**Search over strain along [010] under uniaxial stress for a chosen density of Cu6SiSn (Pmm2)**

Which strain along [010] under uniaxial stress brings the density of Cu6SiSn (Pmm2) to 8.57 g/cm³, give or take 0.01 g/cm³? The answer comes from PBEsol calculations in VASP. Results are available for -1.2, 0, +1.2 and +2.4 %, and nowhere in between.

At +2.4 %, the starting run gives 8.54 g/cm³. The value so far is too low. Since stretching a crystal usually lowers its density, the next run uses 0 %, which gives 8.60 g/cm³. A straight line through the last two runs reaches the target at about +1.2 %. The nearest available setting is +1.2 %, which gives 8.57 g/cm³. This is within the tolerance, so the search ends here.

Each run mentioned so far is given below, in order of execution.

```
strain (%)  density (g/cm³)
2.4                    8.54
0                      8.60
1.2                    8.57
```